Search among crystals that contain tellurium for a given formation energy

Aim: to find which of 11 crystals that contain tellurium has a formation energy of -0.2733 eV/atom, within 0.0100 eV/atom. The formation energy is calculated with SevenNet-l3i5+D3(BJ) in SevenNet, one candidate at a time.

Already available for all candidates is the mean atomic mass, tabulated below.

| candidate | mean atomic mass (u) |
|---|---|
| Ga4Te2SeS (P3m1) | 81 |
| BiSbTe2Se (R3m) | 133 |
| MoTeSe (P-6m2) | 101 |
| MoTeS (R3m) | 85 |
| GaGeTe (R-3m) | 90 |
| NbBiTe4 (Imma) | 135 |
| GaInTe2 (R3m) | 110 |
| BiSbTe2S (C2/m) | 124 |
| GaInTe2 (P-6m2) | 110 |
| BiSbTe3 (R3m) | 143 |
| BiSb3Te2Se4 (Pm) | 115 |

The choice is guided by earlier results for crystals that contain tellurium: in most of them, a higher mean atomic mass is accompanied by a higher formation energy. First to be calculated is MoTeS, with -0.5683 eV/atom. Since the value lies below the target, BiSbTe2Se is chosen for its higher mean atomic mass of 133 u. Its result is -0.2615 eV/atom. Since the value lies above the target, BiSb3Te2Se4 is chosen for its lower mean atomic mass of 115 u. Its result is -0.2387 eV/atom. The result for BiSb3Te2Se4 moved away from the target, contrary to the working rule, so the mean atomic mass is not all that counts. The search continues. Since the value lies above the target, GaInTe2 (R3m) is chosen for its lower mean atomic mass of 110 u. Its result is -0.2723 eV/atom. The value -0.2723 eV/atom for GaInTe2 (R3m) satisfies the target of -0.2733 eV/atom, which ends the search after four runs.